Control of the biaxial strain in the (001) plane to set the volume per atom of Sr2WO5 (Pnma)

Calculations with PBE (VASP 6.6.1) are used to find the biaxial strain in the (001) plane that brings the volume per atom of Sr2WO5 (Pnma) to 14.349 Å³, within 0.020 Å³. Calculations are available only at the following settings: 0, +1, +2 and +3 %.

An initial run at 0 % gives 14.178 Å³. It is known that stretching a crystal usually gives it more volume. As the value so far is too low, the search moves to +2 %, which gives 14.497 Å³.

The linear estimate is +1.1 %. The nearest setting, +1 %, is calculated next and gives 14.349 Å³. With this result inside the tolerance, the search concludes after three runs.